Candidate selection for a required maximum atomic orbital moment among point defects in crystals that contain oxygen

Which of 15 point defects in crystals that contain oxygen has a maximum atomic orbital moment of 0.165 μB, within 0.003 μB? Candidates are calculated one by one, using PBEsol+SOC in VASP. Structural relaxation was carried out separately, with HSE06, prior to these calculations. The table below lists the maximum atomic spin moment of every candidate, as obtained in earlier calculations.

```
candidate  crystal structure                        defect  max. spin moment of an atom (μB)
ZrSiO4              I4_1/amd     V-doped, cell of 48 atoms                             0.993
Li2O                    Pnma     P-doped, cell of 48 atoms                             0.298
Bi2S3O12                C2/c     P-doped, cell of 34 atoms                             0.386
BaMoO4                I4_1/a    Ti-doped, cell of 24 atoms                             0.558
SnO2                P4_2/mnm    As-doped, cell of 24 atoms                             0.346
MgWO4                   P2/c     P-doped, cell of 24 atoms                             0.549
LiTaO3                   R3c                        25% Ga                             0.522
YGaO3                 P6_3cm     P-doped, cell of 30 atoms                             0.241
MgAl2O4                 Cmcm     P-doped, cell of 70 atoms                             0.342
MgO                rock salt    Pd-doped, cell of 54 atoms                             1.210
Li3PO4                Pmn2_1    Br-doped, cell of 32 atoms                             0.260
Sr3GeO5                P-43m  Ge vacancy, cell of 35 atoms                             0.533
ZnGeO3                  Pnma     P-doped, cell of 40 atoms                             0.272
MgO2                    Pa-3    Bi-doped, cell of 48 atoms                             0.388
Lu2Si2O7            P4_12_12  Si vacancy, cell of 43 atoms                             0.712
```

For point defects in crystals that contain oxygen, previous results indicate that the maximum atomic orbital moment is mostly larger where the maximum atomic spin moment is larger. The choice of the next candidate follows this trend.

Bi-doped MgO2 was calculated first and gives 0.000 μB. This is below the target, so a crystal with a larger maximum atomic spin moment was chosen next: Pd-doped MgO, whose maximum atomic spin moment is 1.210 μB. It gives 0.164 μB. This is the crystal sought, and the search ends after two runs.